The question: at which strain along [001] under uniaxial stress does the volume per atom of IrWO5 (I4mm) reach 17.168 Å³, within 0.020 Å³? Calculations with PBEsol in Quantum ESPRESSO answer it. Runs are available only at 0, +0.8, +1.6 and +2.4 %.

First run: at 0 %, the result is 16.971 Å³. At this point the value is too low. A known fact helps here: stretching a crystal usually gives it more volume. It points the search toward +0.8 %. The value for +0.8 % is 17.070 Å³. A straight line through the last two runs reaches the target at about +1.59 %. The nearest available setting is +1.6 %. It gives 17.172 Å³. The target was 17.168 Å³. This result lies within the tolerance, so we stop after three runs.